For NiSi2 (fluorite), we look for the strain along [111] under uniaxial stress that brings the uniaxial stress to -4.401 GPa, allowing a tolerance of 0.500 GPa. Each run is a calculation with LDA in SIESTA 5.4.2. We should keep in mind that runs can only be made at the following settings: -2, -1, +1 and +2 %.

The first run, at -1 %, gives -2.279 GPa. The value so far is too high. Since more stretching needs more tensile stress, the next setting should lie on the side this indicates, and so we take -2 %, which gives -4.750 GPa. With this the target of -4.401 GPa is reached within the tolerance, and the search ends after two runs.